Searching crystals of space group I4mm for a chosen refractive index

We look for a crystal among 9 crystals of space group I4mm with a refractive index of 2.1, to within 0.1. Each candidate is calculated separately, using PBE in VASP 6.6.1. For each candidate, the minimum direct gap is already available from earlier calculations. The values are as follows.

| candidate | minimum direct gap (eV) |
|---|---|
| CaTi2PbO6 | 2.29 |
| ScBiTeO2 | 1.49 |
| SrMgTi2O6 | 2.53 |
| ScBiSeO2 | 1.89 |
| ScBiSO2 | 2.21 |
| ZrTiGe2O6 | 2.82 |
| La3LuCl4O4 | 4.18 |
| RbKHgO2 | 2.04 |
| BaTi2PbO6 | 2.12 |

Earlier results for crystals of space group I4mm show that those with a larger minimum direct gap mostly have a lower refractive index. This guides which candidate to try next.

Our first calculation, for ScBiTeO2, gives a refractive index of 3.6.

Too high, so we choose a larger minimum direct gap. The next candidate is ZrTiGe2O6 (2.82 eV), which gives 2.4.

That is too high, so the next candidate has a larger minimum direct gap: La3LuCl4O4, with 4.18 eV. It gives 2.1.

The result for La3LuCl4O4, 2.1, lies within the tolerance, so we stop here. It took three runs to reach 2.1.